This search covers 13 crystals that contain ruthenium. The target is a density of 8.85 g/cm³, within 0.20 g/cm³. We run revTPSS in VASP for one candidate at a time.

We already know the mean atomic mass of all candidates. The table gives it.

```
candidate,structure,mean atomic mass (u)
Al3Ru2W3,Pmm2,104.33
CoNiRu,Cm,72.90
Al2RhRu,P4/mmm,64.49
RuO2,rutile,44.36
Ti3Al3Ru2,Pmm2,53.34
PdRu,P4/nmm,103.75
Ru4Si3Ge,R3,70.15
NbRuN2,P4/mmm,55.50
ZrRuAs,P-62m,89.07
RhRu,R-3m,101.99
Ta3Al3Ru2,Pmm2,103.24
GaRu,CsCl type,85.40
TiRu5W4,P4/mmm,128.86
```

Which candidate comes next? For crystals that contain ruthenium, earlier results help. A higher mean atomic mass there mostly means a higher density.

For ZrRuAs, the first candidate, the density is 9.15 g/cm³. The result is too high. Next comes a crystal with a lower mean atomic mass. We take CoNiRu (72.90 u) and get 10.46 g/cm³. The result for CoNiRu moved away from the target. This goes against the rule of thumb. So the mean atomic mass is not all that counts. We continue the search. Since the result exceeds the target, NbRuN2 follows, its mean atomic mass being lower at 55.50 u. The result is 8.83 g/cm³. This matches the target of 8.85 g/cm³. The search ends here.